Here is how I searched 9 crystals that contain magnesium for a band gap of 2.0 eV, to within 0.1 eV. Each candidate was calculated separately with LDA in SIESTA 5.4.2. The structures themselves come from an earlier relaxation with r2SCAN.

These are the candidates, each with its known mean atomic mass:

```
candidate           mean atomic mass (u)
Mg2ZnHgTe3S (Pmm2)                  91.2
MgZnCd4Te6 (Cm)                    108.7
MgZrAl2O6 (R32)                     26.5
MgTe (rock salt)                    76.0
Mg2SeS (P4/mmm)                     39.9
Mg4Cl5F3 (P-43m)                    27.6
YMg2PC (P4mm)                       36.1
BaMg2 (P6_3/mmc)                    62.0
Mg2SiSnN4 (C2)                      31.4
```

The choice was guided by earlier results on crystals that contain magnesium: those with a higher mean atomic mass mostly have a smaller band gap.

For BaMg2, my first calculation, I got 0.0 eV. Too low. Next I took MgZrAl2O6, whose mean atomic mass is lower (26.5 u), and got 3.7 eV. The last two points, on a straight line, suggest a mean atomic mass of about 42.8 u. Among those left, Mg2SeS is nearest with 39.9 u. It came out at 2.1 eV. That makes this the crystal I was after, matching 2.0 eV closely enough.